To find the biaxial strain in the (100) plane that gives LuScTa2O8 (P2) a density of 7.91 g/cm³ within 0.01 g/cm³, I ran MACE-MPA-0 calculations in MACE. We can only run the calculations at -0.75, 0, +0.75 and +1.5 %.

The first setting is 0 %. The result is 7.97 g/cm³.
The value so far is too high. Since stretching a crystal usually lowers its density, the next run was +1.5 %, which gave 7.86 g/cm³.
The last two runs give a linear estimate of about +0.82 %. The next run is at +0.75 %, the nearest setting, and gives 7.91 g/cm³.
This lies within the tolerance of the target, which ends the search.